Runs with GFN1-xTB in tblite are made on 11 crystals that contain gallium, one candidate at a time, to find one with a bulk modulus of 57.7 GPa to within 0.5 GPa.

Earlier calculations give the following values of volume per atom for the candidates.

\begin{tabular}{lrr}
\hline
candidate & structure & volume per atom (Å³) \\
\hline
Ga4SbAs2P & I-42m & 24.7 \\
Al4Ga3InAs2P6 & Cm & 22.4 \\
Ga5SbAs2P2 & R3m & 24.3 \\
Al3GaIn2P6 & P31m & 23.0 \\
Al5Ga3As4P4 & Cm & 23.4 \\
Al3Ga4As7 & C2 & 23.0 \\
AlGa3In2P6 & Cm & 21.1 \\
Al6GaBAs8 & P3m1 & 20.9 \\
Al2Ga2SbAsP2 & C2 & 23.1 \\
AlGa7Sb2As6 & Pm & 24.9 \\
AlGa3SbAs2P & Pm & 24.1 \\
\hline
\end{tabular}

For crystals that contain gallium, earlier data show a lower bulk modulus mostly accompanying a larger volume per atom. That trend informs which candidate comes next.

The calculation for AlGa3In2P6, the first candidate, gives 61.2 GPa.

Too high. Moving to a larger volume per atom, we try Al4Ga3InAs2P6 (22.4 Å³), which gives 68.6 GPa.

The result for Al4Ga3InAs2P6 moved away from the target, against the rule of thumb, so volume per atom is not all that counts. The search goes on. Since that is too high, Ga4SbAs2P is run next for its larger volume per atom (24.7 Å³). It gives 59.6 GPa.

As the result is above the target, the next candidate should have a larger volume per atom. AlGa7Sb2As6, at 24.9 Å³, comes out at 57.4 GPa.

That is the one. Four runs in all.